Using PET-OMat-S in UPET 0.3.1, we searched for the biaxial strain in the (001) plane at which AlP (zinc blende) has a strain normal to the plane of 0.68 %, within 0.20 %. Only -1.6, -0.8, +0.8 and +1.6 % are available as settings for the runs.

We started at -1.6 %. This gives 1.51 %. It is known that a crystal that is stretched in a plane usually gets thinner across it. The result so far was too high, so the next setting was +0.8 %. This gave -0.80 %.

From a straight line through the last two results, the target lies at about -0.74 %. At -0.8 %, the closest setting, the value is 0.75 %. The target was 0.68 %, and this result is within the tolerance. The search ended after three runs.

The following table gives every run, in the order in which it was carried out.

| strain (%) | normal strain (%) |
|---|---|
| -1.6 | 1.51 |
| 0.8 | -0.80 |
| -0.8 | 0.75 |